Target: a bulk modulus of 228 GPa, within 8 GPa. Candidates: 10 crystals that contain tungsten. Each is calculated in turn with vdW-DF-C09, using SIESTA.

From earlier calculations, the candidates have the following formation energies:

```
candidate  structure  formation energy (eV/atom)
RhW          WC type                     −0.0757
WMo3S8          Pmm2                     −1.2481
ZrHfW2Mo2       Imm2                     −0.1321
WO3             Cmcm                     −2.3166
RuW          WC type                      0.0941
WO3           P6/mmm                     −2.2861
WO3        ReO3 type                     −2.2962
WO3           P4/nmm                     −2.3151
WMo        CsCl type                     −0.0155
W2S5O         I4/mmm                     −0.4852
```

For crystals that contain tungsten, a higher formation energy has mostly gone with a higher bulk modulus in earlier results, and the choice follows this.

First candidate: WMo3S8, with 66 GPa. Too low, so next a crystal with a higher formation energy: WMo, at −0.0155 eV/atom. It gives 308 GPa. Drawing a straight line through the last two results gives a formation energy of about −0.4230 eV/atom. The closest remaining crystal is W2S5O, at −0.4852 eV/atom, with 119 GPa. By a straight line through the last two points, the target lies near a formation energy of −0.2143 eV/atom. ZrHfW2Mo2, with −0.1321 eV/atom, comes closest and gives 223 GPa. That is the crystal we were looking for, found after four runs.